Using PBE in VASP 6.6.1, we calculate the Young's modulus of one candidate at a time, looking among 14 crystals that contain tantalum for one that gives 176.58 GPa within 10.00 GPa.

The following table collects the volume per atom of each candidate from earlier calculations.

| candidate | volume per atom (Å³) |
|---|---|
| TaNbP2O10 (P4mm) | 12.39 |
| Na2TaNbO6 (Fm-3m) | 12.58 |
| Ti3TaC4 (Pm-3m) | 10.47 |
| TaBi2SbO8 (Immm) | 14.65 |
| TiTaC2 (P4/mmm) | 10.75 |
| LiTaRu2 (Heusler) | 14.27 |
| Sc2TaNbN4O2 (Amm2) | 16.55 |
| Ta2Cu (P4/mmm) | 18.11 |
| TaCdO3 (cubic perovskite) | 13.08 |
| TaP (WC type) | 15.92 |
| LaTaGe2O8 (I-4m2) | 13.14 |
| TaMoSi2 (R-3m) | 16.37 |
| Cs2TaCl6 (Fm-3m) | 33.26 |
| TaAl3 (I4/mmm) | 15.94 |

Earlier results tell us something helpful about crystals that contain tantalum: those with a larger volume per atom mostly have a lower Young's modulus. We let this guide the search. To begin, we take Ta2Cu, which gives 131.09 GPa. The result is below the target. Following the rule of thumb, we move to a smaller volume per atom and choose TaMoSi2 (16.37 Å³), which gives 112.43 GPa. This is a reminder that a rule of thumb can fail: TaMoSi2 took us further from the target. The volume per atom is not the only factor, so we keep searching. We are below the target, so we go to LiTaRu2, whose volume per atom of 14.27 Å³ is smaller. This gives 181.18 GPa. This crystal matches the target closely enough, and the search is complete.